We want to find, among 12 crystals of three elements, a crystal whose formation energy is -1.535 eV/atom, allowing 0.090 eV/atom. The formation energy is calculated for one candidate after another with PBE in VASP 6.6.1. The table below lists the known mean atomic mass of each candidate.

| candidate | structure | mean atomic mass (u) |
|---|---|---|
| MgCuO2 | P-6m2 | 30 |
| Ta3S2O2 | Pm | 91 |
| NiRe2Sn | Ama2 | 137 |
| MgGa2O4 | R3m | 33 |
| AuPd3Pt | Pmmn | 142 |
| Mg6HgS7 | R-3m | 41 |
| Y2Mn12P7 | P-6 | 50 |
| Mg2Cu3Au | R-3m | 73 |
| In2CuSn | P-3m1 | 103 |
| HfTiO4 | P2_1/c | 48 |
| Nd5Mn2Rh3 | I2_13 | 114 |
| NbV3C4 | Cmmm | 37 |

In earlier results for crystals of three elements, the mean atomic mass and the formation energy mostly rise together: a higher mean atomic mass tends to come with a higher formation energy. This informs which candidate we take.

We start with NiRe2Sn, which gives 0.284 eV/atom. The result exceeds the target. Next comes Mg2Cu3Au, with a lower mean atomic mass of 73 u, and it gives -0.244 eV/atom. We are above the target, so we move to a lower mean atomic mass and take MgCuO2 (30 u). The result is -1.595 eV/atom. That matches the target of -1.535 eV/atom, so this crystal is the one sought.